At which share of In replaced by Al does the Young's modulus of InAs (zinc blende) come to 82 GPa, within 1 GPa? We determine this with PET-OMAD-S in UPET 0.3.1. The available settings are 0, 25, 50, 75 and 100 %, and no others.

A first calculation at 25 % gives 69 GPa. The value is too low. With only one run we cannot tell the direction, so we try 0 % as well and obtain 68 GPa. We reverse direction and run at 50 %, since the last step leads away from the target. This yields 74 GPa. This moves toward the target without reaching it, so the next run lies further on, at 75 %. It gives 82 GPa. This is close enough to the target of 82 GPa, which ends the search after four runs.